## Dependence of the volume per atom of ZrTe (WC type) on strain along [0001] under uniaxial stress

For ZrTe (WC type), the strain along [0001] under uniaxial stress is adjusted until the calculated volume per atom lies within 0.009 Å³ of 23.339 Å³. All runs use PET-OMAD-S in UPET. Runs can be performed at -2.4, -1.2, 0, +1.2 and +2.4 %, and at no other setting.

Run 1: at 0 %, result 23.404 Å³.

The current result is too high, and stretching a crystal usually gives it more volume. The search therefore moves to −2.4 %. Result: 23.316 Å³.

The target lies between the results at −2.4 % and 0 %, so the next run is at −1.2 %, between the two. It gives 23.359 Å³.

The target 23.339 Å³ is bracketed by the results for the adjacent settings −2.4 % and −1.2 %, and neither result is within the tolerance. Of the two, −1.2 % comes closer, at 23.359 Å³. Interpolating linearly, the target would be reached near −1.8 %.